**The band gap of sheets that contain bromine: looking for a match**

Which of 11 sheets that contain bromine has a band gap of 0.76 eV, within 0.10 eV? We calculate the band gap with PBEsol in GPAW, one candidate at a time. For each candidate, the mean nearest-neighbour distance is already known from earlier calculations. The values are collected in the following table.

```
candidate	mean nearest-neighbour distance (Å)
BiSbI2Br4	2.87
Cr4SBr4O3	2.17
Mg2PbBr6	2.71
Na2ReI4Br2	2.70
CrGaBr6	2.49
Na2ReBr6	2.61
TiBr3	2.55
CdGeBr6	2.53
Hg2PBr	2.56
ZnSnI2Br4	2.66
CuTe2Br	2.47
```

When choosing among sheets that contain bromine, it helps that a larger mean nearest-neighbour distance has mostly gone with a larger band gap in earlier results for such crystals. We let this guide the search. The first candidate is TiBr3, and its band gap comes out at 0.00 eV. We are too low, which points to a crystal with a larger mean nearest-neighbour distance. With 2.71 Å, Mg2PbBr6 fits, and it gives 3.28 eV. A straight line through the last two results puts the target at a mean nearest-neighbour distance of about 2.59 Å. Of the candidates left, Na2ReBr6 comes nearest (2.61 Å), and it gives 1.05 eV. From a straight line through the previous two results, the target should sit at a mean nearest-neighbour distance near 2.60 Å. The best match left is Hg2PBr, whose mean nearest-neighbour distance is 2.56 Å, and it gives 0.00 eV. So the search ends without a match. Going by the results so far and the rule that guided the search, the crystal we want should have a mean nearest-neighbour distance between 2.56 Å and 2.61 Å, but none of the untried candidates falls in that range. The closest result was that of Na2ReBr6, at 1.05 eV.